Target: a band gap of 3.59 eV ± 0.10 eV. Candidates: 9 crystals that contain oxygen. Method: PBE, CP2K 2026.2, one candidate per run. The table below lists the mean nearest-neighbour distance of each candidate, taken from earlier calculations.

| candidate | structure | mean nearest-neighbour distance (Å) |
|---|---|---|
| Na2CO3 | C2/m | 1.691 |
| MgCu2SiO4 | P-3m1 | 1.873 |
| KLiNb2O6 | R32 | 2.097 |
| CaMgWMoO8 | I-4 | 1.897 |
| TiIrO3 | R3c | 2.002 |
| YTaO4 | Cmmm | 2.026 |
| Hf2TiSiO8 | I-4m2 | 1.790 |
| TiSi2CO8 | P3 | 1.542 |
| Nb3WO8 | C2/m | 2.010 |

The choice is guided by earlier results for crystals that contain oxygen: in most of them, a larger mean nearest-neighbour distance is accompanied by a smaller band gap.

1. MgCu2SiO4 is calculated first, giving a band gap of 0.00 eV.
2. This is too low, so a crystal with a smaller mean nearest-neighbour distance is taken next: TiSi2CO8, with 1.542 Å. It gives 3.57 eV.

This crystal meets the target of 3.59 eV, which concludes the search after two runs.